The strain along [100] under uniaxial stress is sought at which the volume per atom of Ti2V2Si3Ge (Pm) comes to 14.29 Å³, within 0.02 Å³. The volume per atom is calculated with r2SCAN in VASP 6.6.1. Given: calculations can be carried out at -2.4, -1.2, 0, +1.2 and +2.4 % and at no intermediate or further setting.

First run, at -1.2 %: 14.11 Å³.

The value so far is too low. Since stretching a crystal usually gives it more volume, the next setting is +1.2 %, on the side this indicates. It gives 14.28 Å³.

This is close enough to the target, and the search ends here after two runs.